We sought the biaxial strain in the (010) plane at which the volume per atom of Sr4IrRuO8 (C2/m) reaches 14.206 Å³, within 0.020 Å³, using SevenNet-0 calculations in SevenNet. No setting other than -3, -2, -1 and 0 % is accessible to the calculations.

The initial run at −3 % resulted in 13.888 Å³.

So far the result is too low. It is known that stretching a crystal usually gives it more volume. The search therefore moves to −1 %. There the value is 14.092 Å³.

The last two runs define a straight line that meets the target at roughly +0.1 %. The nearest setting we could use was 0 %, and it gave 14.215 Å³.

This meets the tolerance. In total, the search required three runs.